## A worked search: mean nearest-neighbour distance across crystals of space group Pmn2_1 that contain germanium

Which crystal should we pick? The candidates are 10 crystals of space group Pmn2_1 that contain germanium. The goal is a mean nearest-neighbour distance of 2.3926 Å, within 0.0090 Å. We compute the mean nearest-neighbour distance of each candidate separately, with LDA in GPAW 26.7.0. The mean atomic mass needs no new calculation. Here are the known values for all candidates.

| candidate | mean atomic mass (u) |
|---|---|
| GeSn2C | 81 |
| Pd2GeSn | 101 |
| NiPdGe2 | 78 |
| CoPdSiGe | 67 |
| NiPtGe2 | 100 |
| NiIrSiGe | 88 |
| NiPtSiGe | 89 |
| SiGe2 | 58 |
| Pd2GePb | 123 |
| Pt2SiGe | 123 |

Among crystals of space group Pmn2_1 that contain germanium, a higher mean atomic mass mostly goes with a larger mean nearest-neighbour distance. This guides our choice.

We start with NiPtSiGe. The result is 2.3761 Å.

Since the value is too low, a crystal with a higher mean atomic mass is chosen next. This is NiPtGe2, with 100 u, and it gives 2.3949 Å.

So this is the crystal that matches the target of 2.3926 Å. The search ends.